This search uses PBEsol in the unnamed code to calculate the ionisation energy of 10 films with (100) faces, one at a time, until one comes to 5.1 eV within 0.1 eV.

From previous calculations, the mean nearest-neighbour distance of every candidate is known. The table lists them.

```
candidate,crystal structure,film,mean nearest-neighbour distance (Å)
KLaHf2O6(100),I-42m,11.4 Å,2.1198
GeO2(100),rutile,13.3 Å,1.8636
ZnO(100),–,"11 Å, Zn at the surface",1.8993
Zn4CdTe4Se(100),Imm2,4.3 Å,2.5079
BaScIO2(100),Cmcm,6.0 Å,2.3463
BaCu2PbO3(100),–,"13 Å, Pb at the surface",1.9641
La5As4P(100),Immm,8.6 Å,2.8910
Zn2CdTe3(100),I-4m2,11.0 Å,2.6333
ThHfSi2O8(100),I-4m2,3.4 Å,1.7215
SiGeO4(100),Pmn2_1,7.0 Å,1.7619
```

For films with (100) faces, earlier data suggest the mean nearest-neighbour distance and the ionisation energy mostly move in opposite directions: a larger mean nearest-neighbour distance usually means a lower ionisation energy. This steers the search. The first candidate is ZnO(100), with an ionisation energy of 5.7 eV. Above target. Next is KLaHf2O6(100), chosen for its larger mean nearest-neighbour distance (2.1198 Å), and it gives 6.0 eV. Here the rule of thumb fails: KLaHf2O6(100) lands further from the target. Mean nearest-neighbour distance is clearly only part of the picture. The search continues. Since the value is too high, the search moves to a larger mean nearest-neighbour distance: BaScIO2(100) (2.3463 Å), giving 6.0 eV. That is too high, so a crystal with a larger mean nearest-neighbour distance is next: Zn4CdTe4Se(100), whose mean nearest-neighbour distance is 2.5079 Å. It gives 5.4 eV. Joining the last two results with a straight line suggests a mean nearest-neighbour distance near 2.5887 Å. Among those left, Zn2CdTe3(100) is nearest with 2.6333 Å. It comes out at 5.1 eV. This crystal meets the target, so the search is done.